## A crystal with a chosen band gap among crystals that contain lead

Among 12 crystals that contain lead, the task is to find one with a band gap of 0.5 eV, within 0.1 eV. Candidates were run with rSCAN in VASP 6.6.1, one by one. The crystal structures were relaxed beforehand with PBE, a different method from the one used for the values here.

The candidates are listed below together with their mean atomic mass, which was already available.

| candidate | structure | mean atomic mass (u) |
|---|---|---|
| SnPb5Se2S4 | C2/m | 120.1 |
| HgPb2S3 | P-3m1 | 118.5 |
| GaPb4 | I4/mmm | 179.7 |
| Ge2SnPb2 | R3m | 135.7 |
| Ba2Ti4SnPbO12 | Amm2 | 49.2 |
| CeNi4Pb | Cmmm | 97.0 |
| Na2PbO2 | C2/c | 57.0 |
| Ni3SnPbS2 | R-3m | 80.9 |
| Pb4As | I4/mmm | 180.7 |
| CsPbBr3 | cubic perovskite | 116.0 |
| HfPbO3 | cubic perovskite | 86.7 |
| Pb4TeS3 | C2/m | 131.6 |

For crystals that contain lead, previous calculations suggest a simple rule: where the mean atomic mass is higher, the band gap is mostly smaller. The next candidate is picked accordingly.

The search begins with Na2PbO2, which gives 2.2 eV. Too high, so we looked for a higher mean atomic mass. The choice is SnPb5Se2S4, whose mean atomic mass is 120.1 u, and the result is 0.5 eV. This crystal is the one we were looking for, so the search stops here.